**Picking a crystal with a given Young's modulus from crystals of space group Pm that contain phosphorus**

This search goes through 13 crystals of space group Pm that contain phosphorus to find one with a Young's modulus of 181 GPa, within 5 GPa. The Young's modulus is calculated for one candidate at a time, using MACE-MPA-0 in MACE 0.3.16. The table below lists the volume per atom for each candidate, as found in earlier calculations.

| candidate | volume per atom (Å³) |
|---|---|
| AlGa3P2N2 | 15.502 |
| Al3GaInAs2P3 | 22.883 |
| Ga3InSb2P2 | 26.563 |
| AlGa7Sb2P6 | 23.031 |
| In3AsPN | 23.265 |
| ZrHfIrP | 17.728 |
| Ga3In3As4P2 | 25.630 |
| TaNb3P4 | 16.945 |
| InBAsP | 19.473 |
| In4As3P | 28.870 |
| AlSb3As2P2 | 24.532 |
| GaIn3Sb3P | 32.040 |
| Al2B2PN3 | 9.982 |

Among crystals of space group Pm that contain phosphorus, a larger volume per atom has mostly gone together with a lower Young's modulus in earlier results, which helps guide the choice here.

We start with Al3GaInAs2P3, which gives 97 GPa. Since that falls short, we go for a smaller volume per atom. Al2B2PN3, with a volume per atom of 9.982 Å³, gives 184 GPa. This is close enough to the target of 181 GPa, so the search ends with this crystal after two runs.